The aim here is to identify, among 16 crystals of space group Pmmm that contain platinum, a crystal whose density of states near the Fermi level equals 0.38 states/eV per atom within 0.04 states/eV per atom. Candidates are calculated one after another with PBEsol in VASP. The table below lists the volume per atom of each candidate, taken from earlier calculations.

<table>
<tr><th>candidate</th><th>volume per atom (Å³)</th></tr>
<tr><td>Mn4Fe3Pt</td><td>10.80</td></tr>
<tr><td>NiPtS2</td><td>16.73</td></tr>
<tr><td>Fe3Ni3Pt2</td><td>12.03</td></tr>
<tr><td>MnFePt2</td><td>13.59</td></tr>
<tr><td>FeCoPdPt</td><td>13.03</td></tr>
<tr><td>FeCo2Pt</td><td>11.91</td></tr>
<tr><td>Ti2TaPtSi4</td><td>14.50</td></tr>
<tr><td>Al3CuPtIr</td><td>16.06</td></tr>
<tr><td>MnNi5CuPt</td><td>11.38</td></tr>
<tr><td>NiPd2Pt2Ge</td><td>15.64</td></tr>
<tr><td>Co4PdPt3</td><td>12.85</td></tr>
<tr><td>Mn2Ni4PdPt</td><td>12.05</td></tr>
<tr><td>TiCoPtRu</td><td>13.15</td></tr>
<tr><td>CoNiCuPt</td><td>11.94</td></tr>
<tr><td>Cu3Pt</td><td>12.39</td></tr>
<tr><td>CoNiPdPt</td><td>12.77</td></tr>
</table>

Among crystals of space group Pmmm that contain platinum, a larger volume per atom has in earlier results mostly gone together with a lower density of states near the Fermi level. The search draws on this tendency.

The first candidate is CoNiPdPt, for which the density of states near the Fermi level comes out as 1.40 states/eV per atom.

Since the value exceeds the target, the next candidate should have a larger volume per atom. The choice falls on Al3CuPtIr (16.06 Å³), which gives 0.34 states/eV per atom.

This identifies the crystal sought, and the search concludes after two runs.